Finding the biaxial strain in its plane for a target band gap in ZrTiPtS6 (single layer)

The goal is a band gap of 1.00 eV for ZrTiPtS6 (single layer), within 0.01 eV. The setting varied is the biaxial strain in its plane. Calculations use RPBE in GPAW. Structure relaxation was done in a separate step with r2SCAN. Runs are possible only at the following settings: 0, +0.75, +1.5 and +3 %.

The search starts at +0.75 %. The result is 0.96 eV.

Since the value is too low, the setting has to change. Which way to change it is unknown after one run. The run at +3 % gives 1.06 eV.

Fitting a straight line to the last two runs gives an estimate of +1.65 %. The run is made at +1.5 %, the nearest available setting. The result is 1.00 eV.

This value lies within the tolerance. The search is complete after three runs.